To find a density of 7.341 g/cm³, within 0.100 g/cm³, among 10 crystals that contain vanadium, I ran PBE calculations in VASP 6.6.1 for one candidate after another. For guidance, the table gives the known mean atomic mass of every candidate.

\begin{tabular}{lr}
\hline
candidate & mean atomic mass (u) \\
\hline
Ti3VO8 (Immm) & 27 \\
V6FePd (Pm-3) & 58 \\
VW4N5 (P-6m2) & 86 \\
Zr2TiVSi4 (Pmm2) & 49 \\
VCoSi (Pnma) & 46 \\
Zr5TiV2C4N4 (P2/m) & 44 \\
ZrTaV2Si8 (C222) & 50 \\
HfV2WSi4 (Pm) & 72 \\
TiNbV2O8 (Cmm2) & 31 \\
VCdSO2 (P4/mmm) & 45 \\
\hline
\end{tabular}

For crystals that contain vanadium, previous results indicate that the mean atomic mass and the density tend to rise together: where the mean atomic mass is higher, the density is mostly higher as well. This informs the order of candidates. For the first candidate, HfV2WSi4, the density comes out as 8.202 g/cm³. The value is too high. Moving to a lower mean atomic mass, the next candidate was V6FePd, with 58 u, and it gave 7.342 g/cm³. This crystal is accordingly the one that was being looked for, and no further candidates need to be examined.